Finding the biaxial strain in the (010) plane that gives FeCoB2 (Pmn2_1) a chosen mean nearest-neighbour distance

Our task is to find the biaxial strain in the (010) plane that brings the mean nearest-neighbour distance of FeCoB2 (Pmn2_1) to 1.943 Å, within 0.001 Å. Each trial is a calculation with PBE, run in the unnamed plane-wave code. Runs can only be made at -1.5, -1, -0.5 and 0 %.

We start at 0 %. The result is 1.959 Å. Here the result is too high. Since stretching a crystal usually moves its atoms apart, we can tell where to look rather than guess. The next run uses -1 %, and it yields 1.950 Å.

From the last two points, a straight line predicts the target at roughly -1.78 %. At -1.5 %, the nearest available setting, we get 1.943 Å. That value is near enough to the target, so we stop after three runs.